At which share of In replaced by Ga does the density of InSb (zinc blende) reach 5.22 g/cm³, within 0.01 g/cm³? Runs with PBE in CP2K answer this. Runs are restricted to 0, 25, 50, 75 and 100 %, and the search is confined to these settings.

First, 75 %: the run gives 5.25 g/cm³.

Too high, but the direction is not yet clear from a single run. A second run at 100 % gives 5.22 g/cm³. That result is within the tolerance, and the search stops after two runs.